Which of 10 films with (110) faces has an ionisation energy of 5.059 eV, to within 0.060 eV? To answer this, the ionisation energy is calculated with PBE in GPAW with local orbitals for one candidate at a time. The geometries were not optimised in this step, having previously been relaxed with PBEsol. The band gap of each candidate is known from earlier calculations and is listed below.

| candidate | crystal structure | film | band gap (eV) |
|---|---|---|---|
| ZnSe(110) | zinc blende | 6.0 Å | 2.1 |
| TiO2(110) | I4_1/amd | 10.7 Å | 2.3 |
| Ta2O5(110) | Cmmm | 11.1 Å | 2.2 |
| NaBr(110) | rock salt | 8.4 Å | 3.6 |
| InCuSe2(110) | I-42d | 4.1 Å | 1.4 |
| CdSnAs2(110) | I-42d | 4.3 Å | 1.1 |
| CuInS2(110) | I-42d | 3.9 Å | 1.5 |
| ScAlIn2N4(110) | – | 9 Å, Al at the surface | 0.2 |
| TiS2(110) | I-42d | 7.6 Å | 1.1 |
| GaCuSe2(110) | I-42d | 5.9 Å | 0.7 |

For films with (110) faces, earlier results suggest that a larger band gap usually accompanies a higher ionisation energy, and the candidates are chosen with this in mind.

1. The first candidate is CuInS2(110), for which the ionisation energy comes out as 5.176 eV.
2. The result lies above the target. A candidate with a smaller band gap is therefore selected, namely InCuSe2(110), at 1.4 eV, and its calculation yields 5.043 eV.

This identifies the crystal sought, and the search concludes after two runs.